For TiCoSi (P-62m), which thickness of a film with (10-10) faces gives a density of states near the Fermi level of 0.900 states/eV per atom, to within 0.020 states/eV per atom? Calculations with PBEsol, run in GPAW 26.7.0, will tell us. Calculations can only be run at the following settings: 5.2, 10.3, 15.5 and 20.6 Å.

Starting at 20.6 Å, we obtain 0.843 states/eV per atom. At the extreme setting the value is too low. With no setting further out to try, the search has to continue on the opposite side, and 10.3 Å is the next candidate. Its result is 1.006 states/eV per atom. Between 10.3 Å and 20.6 Å lies the target, so we run at 15.5 Å and get 0.890 states/eV per atom. As this falls within the tolerance, we stop the search, having made three runs in total.